Which of 15 films that contain oxygen has an ionisation energy of 6.4 eV, within 0.2 eV? To find out, the ionisation energy is calculated with PBEsol in GPAW for one candidate at a time. Values of the mean nearest-neighbour distance, known from earlier calculations, are available for all candidates and are gathered below.

| candidate | crystal structure | film | mean nearest-neighbour distance (Å) |
|---|---|---|---|
| YTaO4(010) | P2/c | 10.8 Å | 1.958 |
| TiSiN2O(010) | Cc | 5.8 Å | 1.695 |
| SiO2(101) | rutile | 9.0 Å | 1.699 |
| BiAsO4(001) | I4_1/a | 5.8 Å | 1.830 |
| Nb2O5(100) | C2/m | 6.4 Å | 1.851 |
| SiGeO4(001) | P2_1/c | 4.7 Å | 1.669 |
| LuYO3(11-20) | P6_3/mmc | 3.6 Å | 2.094 |
| MgZn2O3(001) | Immm | 9.0 Å | 2.050 |
| Y2TeO6(10-11) | R-3 | 9.8 Å | 1.967 |
| SiCO4(110) | C222_1 | 13.3 Å | 1.398 |
| Sr2TiO4(001) | I4/mmm | 18.8 Å | 2.115 |
| TiO2(001) | I4_1/amd | 9.6 Å | 1.931 |
| GeO2(100) | P4_2/mnm | 4.4 Å | 1.833 |
| Y2SO2(11-20) | P-3m1 | 7.5 Å | 2.272 |
| NiWO4(001) | P2/c | 9.8 Å | 1.846 |

In the search that follows, one guide is the trend seen earlier for films that contain oxygen: where the mean nearest-neighbour distance is larger, the ionisation energy is mostly lower. We begin with Y2TeO6(10-11), which gives 6.0 eV. Being too low, the value points to a smaller mean nearest-neighbour distance. Accordingly, TiO2(001) (1.931 Å) is calculated next, giving 6.2 eV. That matches the target of 6.4 eV within the tolerance, so this is the crystal that was looked for.